This section determines, by PET-OMAD-S calculations in UPET 0.3.1, the biaxial strain in the (100) plane for which the in-plane stress of SiO2 (P2_12_12_1) is −0.62 GPa, within 0.08 GPa. Results may be obtained at -1.5, -0.75, +0.75 and +1.5 %, but not at intermediate or other settings.

The first run, at +0.75 %, gives 0.33 GPa.
At this stage the result was too high. It is known that more stretching needs more tensile stress. Accordingly, the search moved to −1.5 %, where the calculated value was −0.77 GPa.
With the target bracketed by the runs at −1.5 % and +0.75 %, the next run is placed at −0.75 %, giving −0.35 GPa.
No setting was found. The results for −1.5 % and −0.75 % enclose the target of −0.62 GPa without either lying within the tolerance. A straight line between them meets the target at about −1.23 %. Of the two, −1.5 % gives the nearer value, −0.77 GPa.